### The mean nearest-neighbour distance of crystals of three elements and the search for a given value

I searched 12 crystals of three elements for a mean nearest-neighbour distance of 1.7306 Å, allowing 0.0500 Å. The calculations were made with r2SCAN+D3(BJ) in the unnamed plane-wave code, one candidate after another. For all candidates the mean atomic mass was already available, as follows:

```
candidate         mean atomic mass (u)
Hf3SeS5 (Cm)                     86.08
GaInP2 (P3m1)                    61.62
GaInO3 (R32)                     46.51
H4SeC7 (Pbca)                    13.92
AlGaO3 (Cm)                      28.94
Zn3BeSe4 (P-43m)                 65.13
WSeS (P6_3mc)                    98.29
H2C7S6 (P-1)                     18.56
H16Se2C11 (P-1)                  10.56
HfWS4 (P-6m2)                    81.76
Nb2SO3 (Pm)                      44.31
TeH3C4 (P2_1/c)                  22.33
```

Among crystals of three elements, a higher mean atomic mass has mostly gone together with a larger mean nearest-neighbour distance in earlier results, and this guided the search.

For WSeS, the first candidate, the result was 2.4480 Å. As the value was too high, I moved to GaInP2, whose mean atomic mass of 61.62 u is lower. It gave 2.4028 Å. That is too high, so I took a crystal with a lower mean atomic mass next: TeH3C4, with a mean atomic mass of 22.33 u. It gave 1.2416 Å. Joining the last two results by a straight line suggests a mean atomic mass of about 38.88 u. I took Nb2SO3 (44.31 u), the nearest of those left, and obtained 2.1084 Å. A straight line through the last two results puts the target at a mean atomic mass of about 34.73 u. Of the candidates left, AlGaO3 comes nearest, at 28.94 u, and it gave 1.8169 Å. I regret that the search ended without finding a crystal that meets the requirement. By the rule that guided it and by the results obtained, the mean atomic mass of the wanted crystal should fall between 22.33 u and 28.94 u. No untried candidate lies in that interval. Of all the crystals computed, AlGaO3 came closest, with 1.8169 Å.